### Finding the strain along [0001] under uniaxial stress that gives Sc2AlGa3N6 (P3m1) a target minimum direct gap

The goal is a minimum direct gap of 1.78 eV, within 0.02 eV, for Sc2AlGa3N6 (P3m1), and the setting we vary is the strain along [0001] under uniaxial stress. All runs use vdW-DF2 in SIESTA 5.4.2. These calculations start from structures that had already been relaxed with PBEsol. Because runs can only be done at -2, -1, 0, +1 and +2 %, the question has to be settled at one of these settings.

At 0 %, the first calculation yields 1.86 eV.

That is above the target. To see which way the value moves, we also ran at +2 % and obtained 1.67 eV.

From a straight line through the previous two points, the target should lie at roughly +0.8 %. Running at the nearest setting, +1 %, gives 1.77 eV.

With that, the result sits within the tolerance of the target, and the search closes after three runs.